For Sc4InN5 (I4/m), we seek the biaxial strain in the (001) plane at which the density comes to 5.02 g/cm³ within 0.01 g/cm³, using PET-OMat-S calculations in UPET. Calculations are available only at -1.5, -0.75, 0, +0.75 and +1.5 %, so the answer must be chosen from these settings.

Starting at -1.5 % gives 5.22 g/cm³. It is known that stretching a crystal usually lowers its density. The present value is too high, so the search moves to 0 % and obtains 5.12 g/cm³. A linear estimate from the last two results puts the target at about +1.50 %, so the run is made at +1.5 %, the closest setting available, and gives 5.02 g/cm³. The target of 5.02 g/cm³ is thereby reached within the tolerance, after three runs in total.